**Films with (0001) faces screened for a given ionisation energy**

Among 12 films with (0001) faces, one with an ionisation energy of 4.78 eV ± 0.09 eV is to be found. HSE06 calculations in VASP are made for one candidate at a time. The crystal structures had been relaxed with PBE before these calculations.

From earlier calculations, the following values of band gap are available for the candidates:

\begin{tabular}{lrrr}
\hline
candidate & crystal structure & film & band gap (eV) \\
\hline
Ge3N4(0001) & P6\_3/m & 6.2 Å & 2.2 \\
Ge(0001) & P6\_3/mmc & 10.1 Å, H-capped & 0.8 \\
Sn3N4(0001) & P6\_3/m & 6.9 Å & 1.2 \\
AlP(0001) & R-3m & 6.6 Å & 3.0 \\
K3P(0001) & P6\_3/mmc & 20.3 Å & 0.7 \\
Ge3Br(0001) & – & 10 Å, H-capped, Br at the surface & 0.6 \\
Si3N4(0001) & P6\_3/m & 5.9 Å & 3.6 \\
Te(0001) & P3\_121 & 6.0 Å & 0.7 \\
SiO2(0001) & P3\_221 & 5.5 Å & 5.1 \\
ScAl2N3(0001) & P-3m1 & 12.7 Å & 3.6 \\
Al2O3(0001) & R-3c & 4.4 Å & 4.8 \\
Cu3AgO2(0001) & R-3m & 12.3 Å & 2.0 \\
\hline
\end{tabular}

Earlier results for films with (0001) faces show that those with a larger band gap mostly have a higher ionisation energy. This was used to guide the choice of candidates.

The search is started with K3P(0001). Its ionisation energy is found to be 2.41 eV. The result is below the target. Si3N4(0001), whose band gap is larger (3.6 eV), is calculated next, and 7.00 eV is obtained. Following a straight line through the last two results, a band gap of about 2.2 eV should fit. Ge3N4(0001), with 2.2 eV, is the nearest remaining and gives 7.01 eV. The rule of thumb is not followed by Ge3N4(0001), whose result lies further from the target. Other factors than the band gap must play a part, and the search is continued. Since the value is too high, a smaller band gap is looked for. Ge(0001) (0.8 eV) is chosen and gives 4.72 eV. The target of 4.78 eV is met within the tolerance, so this crystal is the one that was looked for.